The task was to determine at which biaxial strain in the (001) plane K2PtBr4 (P4/mmm) has a density of 3.884 g/cm³ to within 0.007 g/cm³. I answered it with PBE runs in CP2K 2026.2. I can only run calculations at the following settings: 0, +0.8, +1.6 and +2.4 %.

The first run, at +0.8 %, gave 3.836 g/cm³. So far the result is too low. It is known that stretching a crystal usually lowers its density. On that basis I continued with 0 %, which gave 3.880 g/cm³. The result lies within the tolerance of the target, so no further runs are needed.